**The Young's modulus of crystals that contain rubidium: a screening study**

Which of 11 crystals that contain rubidium has a Young's modulus of 32 GPa, within 8 GPa? The Young's modulus is calculated with PBEsol in VASP 6.6.1, one candidate at a time.

The table lists the mean nearest-neighbour distance of the candidates, as obtained in earlier calculations.

| candidate | structure | mean nearest-neighbour distance (Å) |
|---|---|---|
| RbLiS | P6_3/mmc | 2.754 |
| RbNa3F4 | Pm-3m | 2.516 |
| RbK3ZnP2 | R3m | 2.845 |
| RbCl | P6_3/mmc | 3.205 |
| Rb2TiCl6 | Fm-3m | 2.595 |
| RbHf2AlO6 | P4/mmm | 2.023 |
| Rb2BaMgP2O8 | P-3m1 | 1.851 |
| Cs3RbH4 | Pm-3m | 3.098 |
| Cs3Rb2I3Br2 | I4/mmm | 3.591 |
| Rb2TaNbO6 | P4/mmm | 2.179 |
| RbLaS2 | R-3m | 3.001 |

As a guide, earlier data on crystals that contain rubidium show that the Young's modulus is mostly lower for those whose mean nearest-neighbour distance is larger.

1. Candidate 1 is RbCl, and the result is 9 GPa.
2. With the result too low, the search turns to a smaller mean nearest-neighbour distance. Cs3RbH4, with 3.098 Å, gives 19 GPa.
3. Linear estimation from the last two results places the target near a mean nearest-neighbour distance of 2.959 Å. The closest remaining candidate is RbLaS2, at 3.001 Å, which gives 58 GPa.

Outcome of the screening: no match. Expected range of mean nearest-neighbour distance, from the results and the search rule: 3.001 Å to 3.098 Å. Untried candidates in that range: none. Closest computed value: 19 GPa, for Cs3RbH4.